Screening single layers for a wanted value of work function

Here I look among 16 single layers for one with a work function of 4.305 eV within 0.070 eV, calculating each candidate in turn with PBEsol in GPAW.

I start from the mean nearest-neighbour distances found in earlier calculations, listed here for each candidate.

| candidate | mean nearest-neighbour distance (Å) |
|---|---|
| NbWO4 | 2.023 |
| TaSnTe2S2 | 2.611 |
| InSb | 2.954 |
| FeCl2 | 2.429 |
| ZrHfTeSe3 | 2.690 |
| TaMo3S8 | 2.398 |
| NbW3Se8 | 2.531 |
| In2GeTe4 | 2.878 |
| Zr3TiP2Te4 | 2.660 |
| TaCrS4 | 2.372 |
| Ti4SeS7 | 2.409 |
| Nb3WTe6S2 | 2.568 |
| NbMoS4 | 2.410 |
| CrSbS4 | 2.395 |
| CoBi2Te4 | 2.842 |
| Zr2HfWSe8 | 2.597 |

In earlier results for single layers, the work function is mostly smaller when the mean nearest-neighbour distance is larger. This tells me which candidate to try.

I start with TaMo3S8, whose work function comes out as 5.850 eV. The value is too high, so the next candidate is In2GeTe4, with a larger mean nearest-neighbour distance of 2.878 Å. It yields 5.133 eV. The result is above the target. Next I try InSb, whose mean nearest-neighbour distance is larger (2.954 Å), and obtain 4.314 eV. That matches the target of 4.305 eV within the tolerance, so I stop here.